To find the strain along [110] under uniaxial stress at which BP (zinc blende) has a mean nearest-neighbour distance of 1.9692 Å (within 0.0006 Å), I ran a series of GFN1-xTB calculations with tblite 0.8.0. The calculations can only be done at -1.5, -1, -0.5 and 0 %, not at values in between.

A first calculation at 0 % comes out at 1.9810 Å. Because stretching a crystal usually moves its atoms apart, a result that is too high points toward -0.5 %. Running that setting gives 1.9769 Å. From a straight line through the last two runs, the target should be met at around -1.44 %. The closest setting is -1.5 %, and it gives 1.9690 Å. That falls within the tolerance, so no further runs are needed.